**Adjusting biaxial strain in the (0001) plane to reach a target band gap in In2SeS (P-6m2)**

At which biaxial strain in the (0001) plane does the band gap of In2SeS (P-6m2) come to 0.567 eV, to within 0.030 eV? This question is addressed through rev-vdW-DF2 calculations carried out in VASP. It should be noted that results can be obtained only at -2, -1, 0 and +1 %.

The initial run was made at 0 % and produced 0.380 eV. To determine the direction of change, given that the value is too low, a second run was made at −1 %. It produced 0.550 eV. The search is therefore complete, having required two runs in total.